At what pressure does SrCuPbO3 (Imm2) reach a density of 7.55 g/cm³, to within 0.04 g/cm³? Calculations with MACE-MPA-0 in MACE can settle this. For this one, runs can be done at 0, 2.5, 5 and 10 GPa and nowhere in between.

The run at 5 GPa is the starting point, and it yields 7.76 g/cm³. The value so far is too high. Since pressure raises the density, the next setting to try is 2.5 GPa, and that gives 7.57 g/cm³. The result is within the tolerance around the target, which ends the search after two runs.